This section looks for one among 13 crystals that contain rubidium with a Debye temperature of 228.09 K, within 5.00 K. Candidates are calculated one at a time with PET-OMAD-S in UPET.

Below, the volume per atom of each candidate is given. All values stem from earlier calculations.

| candidate | structure | volume per atom (Å³) |
|---|---|---|
| Rb2IBrO6 | R3m | 18.116 |
| RbI | rock salt | 48.522 |
| RbH | rock salt | 26.109 |
| RbTlO2 | R-3m | 16.620 |
| Rb2HgSnTe4 | I-42m | 35.025 |
| CsRbF2 | P4/mmm | 24.365 |
| RbCuS2 | Cmcm | 30.869 |
| Rb2Te | antifluorite | 49.923 |
| RbCu4S3 | P4/mmm | 17.338 |
| RbSnI3 | cubic perovskite | 45.599 |
| Rb2S | antifluorite | 37.646 |
| Rb4ICl3 | Pm-3m | 39.213 |
| CsRbAg4I6 | Amm2 | 38.077 |

The choice is guided by earlier results. For crystals that contain rubidium, those with a larger volume per atom mostly show a lower Debye temperature.

The first calculation is for Rb2HgSnTe4. Its Debye temperature is 122.26 K.

This lies below the target. A crystal with a smaller volume per atom is tried next: RbTlO2, at 16.620 Å³. The result is 249.03 K.

A straight line through the last two results puts the target at a volume per atom of about 19.660 Å³. Of the candidates left, Rb2IBrO6 comes nearest, at 18.116 Å³. It gives 225.10 K.

That matches the target. No further crystal needs to be checked.